## The pressure at which Cu (fcc) attains a chosen mean nearest-neighbour distance

Using SIESTA with PBE, we looked for the pressure at which Cu (fcc) attains a mean nearest-neighbour distance of 2.5418 Å, accepting results within 0.0010 Å. Runs are available at 0, 1.5, 3 and 4.5 GPa and at no other settings.

Beginning at 1.5 GPa, we find 2.5538 Å.
The value so far is too high. Since pressure usually brings the atoms closer together, the next run moved to 4.5 GPa, which gave 2.5413 Å.
This is within the tolerance of the target value, so the search ends here after two runs.
For exactly 2.5418 Å, interpolating between the runs gives a setting of about 4.38 GPa.